Search among silicon-doped crystals for a given substitution energy

A crystal with a substitution energy of 1.554 eV (tolerance 0.200 eV) is sought among 11 silicon-doped crystals. Each candidate is calculated in turn, using PBEsol in VASP.

From earlier calculations, the change in volume per atom is available for every candidate. These values are tabulated below.

\begin{tabular}{lrrr}
\hline
candidate & crystal structure & defect & change in volume (\%) \\
\hline
AlBN2 & P3m1 & Si-doped, −2\% biaxial strain in the (0001) plane, cell of 32 atoms & 0.09 \\
Al2O3 & C2/m & Si-doped, cell of 30 atoms & 1.03 \\
YSc4GaN6 & P2/m & Si-doped, cell of 24 atoms & 8.45 \\
Ga4As2PN & I-4 & Si-doped, cell of 32 atoms & 4.11 \\
Na3AsS4 & I-43m & Si-doped, cell of 32 atoms & -1.27 \\
AlInO3 & R3c & Si-doped, cell of 40 atoms & -0.37 \\
In3SbP2 & P3m1 & Si-doped, cell of 24 atoms & -2.47 \\
Al2SbP & P-4m2 & Si-doped, cell of 32 atoms & -1.64 \\
Ga3AsP2 & P3m1 & Si-doped, cell of 24 atoms & 0.65 \\
YAgGe & P-62m & Si-doped, cell of 27 atoms & -0.30 \\
BaAl4 & I4/mmm & Si-doped, cell of 25 atoms & -0.85 \\
\hline
\end{tabular}

Earlier results for silicon-doped crystals show that those with a larger change in volume per atom mostly have a higher substitution energy. This trend, which holds for silicon-doped crystals, was used to guide the choice. Si-doped Na3AsS4 is calculated first: −1.022 eV. This is too low, so a crystal with a larger change in volume per atom is taken next: Si-doped Ga4As2PN, with 4.11 %. It gives 1.646 eV. With this result the search ends, since this crystal is the one being looked for.